This report follows a search among 14 crystals that contain silicon. The target is a formation energy of −0.73 eV/atom within 0.10 eV/atom, and we calculate each candidate with rVV10 in VASP. Earlier calculations provide the volume per atom of each candidate, listed below.

| candidate | volume per atom (Å³) |
|---|---|
| Zr2SiGeO8 (I-4m2) | 11.7 |
| SiH22C16Br6N2F2 (P-1) | 11.7 |
| Ti2VSi4Ge2 (C222) | 14.6 |
| Ti2MoSi4Ge2 (C222) | 14.8 |
| TiSi2O6 (C2) | 14.2 |
| TiCoSi (Pnma) | 13.1 |
| Hf3Co3Si2Ge (P-6) | 14.9 |
| Ni2RuSi6 (P-3m1) | 14.3 |
| Ti3WSi4 (Pm) | 14.8 |
| TaNbSi (P3m1) | 18.1 |
| Si3Ge2PbC2 (P3m1) | 17.2 |
| Si2Te (Cmcm) | 26.5 |
| Nb3Co3Si2Ge (P-6) | 14.0 |
| HfSiGe2 (P-4m2) | 25.8 |

Earlier results for crystals that contain silicon show that those with a larger volume per atom mostly have a higher formation energy, and this guides the choice.

1. Our first calculation, for TaNbSi, yields a formation energy of 0.02 eV/atom.
2. Too high. We therefore turn to Ti3WSi4, whose volume per atom is smaller at 14.8 Å³, and obtain −0.46 eV/atom.
3. The linear estimate through the last two points is a volume per atom of 12.9 Å³. The nearest candidate still open is TiCoSi, with 13.1 Å³. The result is −0.73 eV/atom.

With this result the crystal matches −0.73 eV/atom, and the search stops after three runs.